The pressure is sought at which FeCoSi4 (R-3m) has a density of 4.880 g/cm³ within 0.020 g/cm³. Each run is a rev-vdW-DF2 calculation in CP2K. The choice of setting is restricted to 0, 5, 10 and 15 GPa.

A first run at 5 GPa yields 5.002 g/cm³. The value so far is too high. Since pressure raises the density, the next setting is 0 GPa, which gives 4.869 g/cm³. This meets the target within the tolerance, and no further runs are needed. Interpolated between runs, 4.880 g/cm³ corresponds to about 0.41 GPa.